This section determines the strain along [1-100] under uniaxial stress for which Si4SnC5 (R3m) has a minimum direct gap of 2.19 eV, with a tolerance of 0.01 eV. The calculations were done with VASP at the PBEsol level. Permitted settings for the runs: -2.4, -1.6, -0.8 and 0 %.

The search starts at 0 %, with a result of 2.29 eV. The first run used a setting at one end of the range, and its result was too high. Only settings on one side of it remain, so −1.6 % is run next. It gives 2.23 eV. A straight line through the last two runs reaches the target at about −2.67 %. The nearest available setting is −2.4 %, which gives 2.19 eV. This is within the tolerance, and the search ends.